This section identifies a crystal among 12 crystals of space group P3m1 that contain arsenic whose maximum zone-centre phonon frequency without LO shift equals 327.0 cm⁻¹ within 9.0 cm⁻¹. Each candidate is calculated in turn with SevenNet-0+D3(BJ) in SevenNet. The table below lists the mean atomic mass, which we know in advance for all candidates.

| candidate | mean atomic mass (u) |
|---|---|
| Bi5AsTe5Se4 | 138 |
| AlGa3Sb2As2 | 79 |
| Al3SbAs2 | 59 |
| Ga3AlAs4 | 67 |
| AlGaSbAs | 73 |
| BaInAs | 109 |
| CaInAs | 77 |
| Al2GaAs3 | 58 |
| AlInAsP | 62 |
| GaAlAs2 | 62 |
| LiAsO2 | 28 |
| Bi5AsTe3Se3 | 145 |

The choice of candidates follows a trend seen in earlier results for crystals of space group P3m1 that contain arsenic. In these, a higher mean atomic mass usually comes with a lower maximum zone-centre phonon frequency without LO shift.

AlGaSbAs comes first, with a calculated maximum zone-centre phonon frequency without LO shift of 310.9 cm⁻¹. A lower mean atomic mass should raise the result, so we calculate Ga3AlAs4, with 67 u, and find 310.9 cm⁻¹. To bring the value up, we move to GaAlAs2, which has a lower mean atomic mass (62 u). Its result is 304.4 cm⁻¹. The result for GaAlAs2 moves away from the target, against the rule of thumb, so the mean atomic mass is not all that counts. We continue the search. A lower mean atomic mass should raise the result, so we calculate Al2GaAs3, with 58 u, and find 324.4 cm⁻¹. With this result inside the tolerance, the search identifies this crystal and concludes after four runs.